**Searching among crystals of space group Amm2 for a chosen minimum direct gap**

The task is to find, among 11 crystals of space group Amm2, a crystal with a minimum direct gap of 0.9 eV, within 0.1 eV. We calculate the minimum direct gap for one candidate after another, with PBE in Quantum ESPRESSO.

Before starting, it helps to recall the volume per atom of the candidates, known from earlier calculations:

| candidate | volume per atom (Å³) |
|---|---|
| ZrHf2SiO8 | 11.27 |
| LiTaO3 | 12.48 |
| ZrGeO3 | 14.54 |
| Ca2ZrSnO6 | 14.92 |
| ScTaPb2O6 | 14.17 |
| KNbO3 | 13.41 |
| Ca2HfSnO6 | 13.94 |
| Ca2TiSnO6 | 13.95 |
| NaLiTa2O6 | 12.61 |
| MgCd2SnO4 | 15.61 |
| Al4SbP3 | 22.95 |

Among crystals of space group Amm2, a larger volume per atom has mostly gone together with a smaller minimum direct gap in earlier results. This helps us decide which candidate to try next.

We begin with NaLiTa2O6, which gives 2.9 eV. Since the value is too high, the next candidate should have a larger volume per atom. We take MgCd2SnO4, with 15.61 Å³, which gives 0.9 eV. This crystal is the one we were looking for, so the search ends here.